## Finding the right share of Bi replaced by Sb for the ionisation energy of Bi2TeSe2 (single layer)

You wanted to know what share of Bi replaced by Sb brings the ionisation energy of Bi2TeSe2 (single layer) to 5.63 eV, give or take 0.02 eV. I ran PBE+D3 calculations in PySCF 2.15.1 to find out. The structures had already been relaxed with PBE before any of these calculations. The set-up only allows runs at 0, 33.3, 50, 83.3 and 100 %, so I can't check any intermediate values.

To begin with I did a run at 0 % and got 5.93 eV.

The first run used a setting at one end of the range, and its result was too high. That leaves only the settings on one side, so I tried 33.3 % next, which gave 5.69 eV.

That step went the right way but not far enough, so I went further, to 50 %, which gave 5.64 eV.

That falls within the tolerance, so no further runs were needed.